**Strain along [110] under uniaxial stress needed for a given mean nearest-neighbour distance in ZnCu2GeSe4 (I-4)**

The question here is at which strain along [110] under uniaxial stress the mean nearest-neighbour distance of ZnCu2GeSe4 (I-4) reaches 2.388 Å, within 0.001 Å. It is answered with PBEsol calculations in GPAW 26.7.0. For this question the available runs cover -3, -2, -1 and 0 % only.

The search begins at -3 %, where the result is 2.382 Å. The value so far is too low, and since stretching a crystal usually moves its atoms apart, the next setting to try is -2 %, which gives 2.385 Å. A straight line through the last two runs reaches the target at about -1.0 %. The nearest available setting is -1 %, which gives 2.388 Å. This result lies within the tolerance, and the search ends.